**Which of the crystals that contain tin has the wanted bulk modulus**

We look among 11 crystals that contain tin for one with a bulk modulus of 122 GPa, within 3 GPa. Each candidate is calculated separately with PET-OMat-S in UPET 0.3.1. The volume per atom of every candidate is already known from previous calculations. The values are collected here:

```
candidate      structure  volume per atom (Å³)
Co3Cu2AgSn2         Pmm2                 14.39
Al3Cu12Sn          P-6m2                 12.91
SiGeSn2       I2_12_12_1                 28.68
Si11Sn                R3                 21.47
Cu3Ag7Pd2Sn4          Pm                 17.74
CuAgSnBi            Pmm2                 23.06
Si5GeSn2            Amm2                 24.25
Ag5PdSn2            Pmm2                 18.85
Ti2ZnSn             Pmmm                 17.48
Ge2Sn2TeSe3         Pmmm                 26.65
Si6Ge5Sn            P3m1                 22.87
```

What we know from crystals that contain tin is that a larger volume per atom tends to come with a lower bulk modulus. The choice of candidates follows from this.

For Ti2ZnSn, the first crystal we calculate, the bulk modulus is 103 GPa.

As the value falls short of the target, the next candidate is chosen with a smaller volume per atom. This is Co3Cu2AgSn2 (14.39 Å³), which yields 116 GPa.

From the last two results, a linear estimate gives a volume per atom of about 12.96 Å³. Among the crystals not yet calculated, Al3Cu12Sn is closest with 12.91 Å³. Its result is 124 GPa.

This is the crystal that meets the target of 122 GPa, so the search is complete.